## Target substitution energy among point defects in crystals that contain gallium

Which of 15 point defects in crystals that contain gallium has a substitution energy of 1.439 eV, within 0.100 eV? The substitution energy is calculated with PBE in VASP 6.6.1, one candidate at a time.

The table lists the change in volume per atom of the candidates, as obtained in earlier calculations.

```
candidate   crystal structure                                                              defect  change in volume (%)
GaAs              zinc blende                                          Sb-doped, cell of 32 atoms                 1.528
GaInBAs3                 P3m1                                          Sn-doped, cell of 24 atoms                 0.975
Sc3GaN4                  Pmm2                                          Si-doped, cell of 32 atoms                -0.470
GaIn2P3                  P3m1                                          Ge-doped, cell of 24 atoms                -0.717
GaBP2                   P-4m2                                          Sn-doped, cell of 32 atoms                 1.458
Ga3SbAs2                 P3m1                                           S-doped, cell of 36 atoms                -0.941
Ga3Sb2As                 P3m1                                          Te-doped, cell of 24 atoms                 1.591
GaB2P3                  I-4m2                                           S-doped, cell of 30 atoms                -0.038
AlGa4B3N8                Pmm2                                          Si-doped, cell of 32 atoms                -1.182
Ti2GaCuO6                  R3                                          Sn-doped, cell of 40 atoms                 2.941
Rb2KGaF6                Fm-3m                                          Tl-doped, cell of 40 atoms                 1.991
GaN               zinc blende                                          As-doped, cell of 54 atoms                 3.025
GaAlP2                    R3m                                          Zn-doped, cell of 28 atoms                -0.163
ScGaN2                   R-3m  Zn-doped, +1% biaxial strain in the (0001) plane, cell of 28 atoms                -0.084
Li4GaAu2Pb                R3m                                          In-doped, cell of 32 atoms                -1.075
```

In earlier results for point defects in crystals that contain gallium, the substitution energy is mostly higher when the change in volume per atom is larger. This relation is used to select the next candidate.

The first candidate is Ge-doped GaIn2P3, with a calculated substitution energy of 0.935 eV. The value lies below the target, so Zn-doped ScGaN2, whose change in volume per atom is larger at -0.084 %, is calculated next. It gives 1.441 eV. The search ends here, since this crystal meets the target within the tolerance.